The goal is a bulk modulus of 99.4 GPa, within 6.0 GPa. There are 9 crystals that contain magnesium to choose from, and each is calculated with SevenNet-0 in SevenNet only when needed. Before starting, look at the mean nearest-neighbour distance of the candidates, which earlier calculations provide:

| candidate | structure | mean nearest-neighbour distance (Å) |
|---|---|---|
| Mg3CdCu4O8 | Amm2 | 2.0004 |
| CaMg2CdSe4 | Cm | 2.6377 |
| MgHf2Ti | Pmm2 | 3.0252 |
| Mg2MnB6 | C2/m | 1.9070 |
| MgAlGaSe4 | I-4 | 2.4585 |
| Mg2ZnCd3O6 | Cm | 2.0533 |
| MgAl2O4 | Imma | 1.8601 |
| NaMg4Sc | F-43m | 3.1631 |
| MgZnCd2O4 | R3m | 2.0522 |

The choice is guided by earlier results for crystals that contain magnesium, where a lower bulk modulus is mostly found together with a larger mean nearest-neighbour distance.

We start with MgAlGaSe4. Its bulk modulus comes out as 34.1 GPa. Since the result is too low, we pick a crystal with a smaller mean nearest-neighbour distance, namely Mg2MnB6 (1.9070 Å), and get 202.5 GPa. The result is too high, so the search moves to a larger mean nearest-neighbour distance. For Mg2ZnCd3O6, with 2.0533 Å, the value is 103.9 GPa. The search among the candidates therefore ends with this crystal, whose result lies within the tolerance.